Finding the biaxial strain in the (001) plane that gives Zr3HfO8 (P-4m2) a chosen minimum direct gap

At which biaxial strain in the (001) plane does the minimum direct gap of Zr3HfO8 (P-4m2) come to 4.11 eV, within 0.02 eV? The following runs with PBE in CP2K 2026.2 settle this. The geometries used here come from an earlier relaxation with PBEsol. The available settings are -2, -1, 0, +1 and +2 %. Calculations at any other setting cannot be requested.

The first run, at −2 %, gives 4.37 eV. With the first result too high and the first setting already at the edge of the range, there is only one direction left to search. Running −1 % next gives 4.30 eV. A straight line through the last two runs reaches the target at about +1.7 %. The nearest setting available is +2 %, which gives 3.89 eV. Drawing a straight line through the last two results, we expect the target near +0.4 %. We run the closest available setting, 0 %, and get 4.22 eV. A linear estimate based on the last two runs points to about +0.7 %. At +1 %, the closest setting available, we obtain 4.11 eV. This meets the target within the tolerance, and the search is complete after five runs.